**Setting the change in volume per atom of LaHfNO2 (Pmma) by means of pressure**

The task is to find the pressure at which the change in volume per atom of LaHfNO2 (Pmma) reaches -2.93 %, within 0.20 %. Calculations with PBEsol in VASP answer this. Calculations are available only at 3, 6, 9 and 12 GPa.

The first run is at 9 GPa. It gives -4.33 %. The target is higher than this. To learn which way to go, a second run is made at 3 GPa. It yields -1.56 %. The straight line through the last two points gives 6.0 GPa. The nearest possible setting is 6 GPa. There the value is -3.00 %. The target of -2.93 % is reached within the tolerance. The search ends after three runs.

For reference, the following table gives every run in the order in which it was made.

| pressure (GPa) | change in volume (%) |
|---|---|
| 9 | -4.33 |
| 3 | -1.56 |
| 6 | -3.00 |